### In search of the right share of Se replaced by S: the lattice parameter c of GaSb3Te2Se4 (Cm)

At which share of Se replaced by S does the lattice parameter c of GaSb3Te2Se4 (Cm) come to 7.096 Å, within 0.008 Å? I tried to answer this with vdW-DF-C09 calculations in SIESTA 5.4.2. The settings available to me were limited to 0, 25, 50, 75 and 100 %.

My first run, at 100 %, gives 7.303 Å. At the edge of the available range, the first setting gives a value above the target. The search is thus restricted to one side. Setting 50 % is tried next and yields 7.123 Å. That step went the right way but not far enough, so I went further, to 25 %. It gives 7.115 Å. The last step helped but was not enough. Going on to 0 %, I obtained 7.096 Å. That meets the target: at 0 %, the value is 7.096 Å, after four runs in total.

Here is the full record of those runs, in the order they were made.

```
share replaced (%),c (Å)
100,7.303
50,7.123
25,7.115
0,7.096
```